At which pressure does Pt2Si (I4/mmm) have a Drude plasma energy of 7.21 eV, within 0.01 eV? To find out, we run PBEsol calculations in GPAW 26.7.0 at several settings. Calculations are available only at 0, 2, 4, 6 and 8 GPa, so the answer has to be chosen from among these settings.

A first calculation at 6 GPa yields 7.29 eV. This is too high, and with a single run it is not clear which way to go, so a second run is made at 2 GPa. It gives 7.24 eV. On a straight line through the last two points, the target lies at about −0.4 GPa. The closest setting we can use is 0 GPa, and there the result is 7.21 eV. That is close enough to the target, and the search is complete after three runs.